Target: a density of 7.831 g/cm³ for WMoSe2S2 (P3m1), within 0.010 g/cm³. The setting to vary is the pressure. All runs use GFN1-xTB in tblite. The search is limited to 0, 0.5, 1, 1.5 and 2 GPa. Runs cannot be made at any other setting.

The search starts at 1.5 GPa. The result is 7.858 g/cm³. The value so far is too high. It is known that pressure raises the density. The next setting is therefore 0.5 GPa. It gives 7.727 g/cm³.

The target falls between the values at 0.5 GPa and 1.5 GPa. The next run goes in between, at 1 GPa. The result is 7.795 g/cm³. Settings 1 GPa and 1.5 GPa are adjacent. One result lies above 7.831 g/cm³ and the other below. Neither falls within the tolerance. The search stops here. The nearest result is 7.858 g/cm³, from 1.5 GPa. A straight-line estimate for the target is about 1.29 GPa.